# Search among crystals that contain lithium for a crystal with the wanted mean nearest-neighbour distance

This search looks for a crystal with a mean nearest-neighbour distance of 2.57 Å, within 0.04 Å, among 11 crystals that contain lithium. Each candidate in turn gets a PBEsol calculation in Quantum ESPRESSO. Below, each candidate appears with its known mean atomic mass.

```
candidate           structure  mean atomic mass (u)
LiBr                CsCl type                  43.4
LiNbS2               P6_3/mmc                  41.0
NaLiTa2Se6                R32                  86.6
Li2TaNbO6                P4/m                  38.4
LiMnPO4                 P-42c                  22.4
Li5BrCl4                 R-3m                  25.6
CsLiNb2S6                 R32                  51.8
Li2CdSnS4              Pmn2_1                  46.7
Li2Sn5                 P4/mbm                  86.8
LiMnF3       cubic perovskite                  23.8
Li7Mn4CoO12                C2                  21.6
```

Among crystals that contain lithium, a higher mean atomic mass mostly goes with a larger mean nearest-neighbour distance, according to earlier results. The search uses this to choose among the candidates.

A calculation on LiMnPO4 opens the search and returns 1.69 Å. To bring the result up toward the target, we choose a higher mean atomic mass: NaLiTa2Se6 with 86.6 u, giving 2.55 Å. That identifies the crystal in question, which ends the search after two runs.